Screening point defects in crystals that contain selenium for a target change in volume per atom

There are 11 point defects in crystals that contain selenium. We need one with a change in volume per atom of -0.5 % within 0.1 %. Each candidate is run separately with PET-MAD-S 1.6 in UPET. The table lists the distance to the site's neighbours for each candidate, from earlier calculations.

```
candidate,crystal structure,defect,mean distance to neighbours (Å)
Cu2HgSiSe4,I-4,"B-doped, cell of 32 atoms",2.106
SnSe,rock salt,6.25% Sb,3.035
ZnCuSe2,R3m,7.14% P,2.277
AlGa2InSe6,R3,"Zn-doped, cell of 30 atoms",2.616
Mg4CdTe4Se,R-3m,6.25% Sb,3.045
Pb2TeSe,R-3m,"P-doped, cell of 28 atoms",2.958
GeSn2Te2Se,Cm,25% I,3.230
SnPb2Se3,P-3m1,"I-doped, cell of 24 atoms",3.301
ZnCdSe2,P3m1,25% As,2.484
ZnCd3SeS3,Pmm2,"P-doped, cell of 32 atoms",2.431
Cu3Se2,P-42_1m,"Li-doped, cell of 30 atoms",2.568
```

Earlier results on point defects in crystals that contain selenium are used here. In that group, the change in volume per atom is mostly larger where the distance to the site's neighbours is larger.

1. The first run is on GeSn2Te2Se with 25% I. It gives 1.2 %.
2. Too high, so we look for a smaller distance to the site's neighbours. Zn-doped AlGa2InSe6 has 2.616 Å. It gives -0.2 %.
3. By a straight line through the last two results, the target lies near 2.484 Å in distance to the site's neighbours. ZnCdSe2 with 25% As is closest at 2.484 Å. It gives -0.5 %.

ZnCdSe2 with 25% As gives -0.5 %. This is within tolerance. Done in three runs.